Goal: a formation energy of −0.228 eV/atom for Mg3Si2GeP6 (P31m), within 0.003 eV/atom, by varying the share of Mg replaced by Zn. All runs use r2SCAN in VASP 6.6.1. Calculations can be run at 0, 33.3, 66.7 and 100 % and at no other settings.

Starting at 0 %, the result is −0.285 eV/atom. The first run was made at an end of the range, and its value falls short of the target. This leaves settings on one side only, and 33.3 %, run next, gives −0.260 eV/atom. From a straight line through the last two results, the target lies near 76 %. At 66.7 %, the closest available setting, the result is −0.241 eV/atom. The last two runs give a linear estimate of about 90 %, so the next run is at 100 %, the nearest available setting. It gives −0.227 eV/atom. The result lies within the tolerance of the target, and the search stops after four runs.